# Locating the biaxial strain in the (0001) plane that gives Si3GeSn2C4 (R3m) a chosen volume per atom

The aim is to find the biaxial strain in the (0001) plane at which the volume per atom of Si3GeSn2C4 (R3m) reaches 14.721 Å³, to within 0.010 Å³. Calculations with MACE-MPA-0 in MACE are used for this. The choice of setting is confined to -0.5, 0, +0.5 and +1 %.

The search starts at 0 %, which gives 14.810 Å³.

With the result too high and given that stretching a crystal usually gives it more volume, the search moves to -0.5 %: 14.718 Å³. That meets the target of 14.721 Å³ within the tolerance, and the search stops after two runs.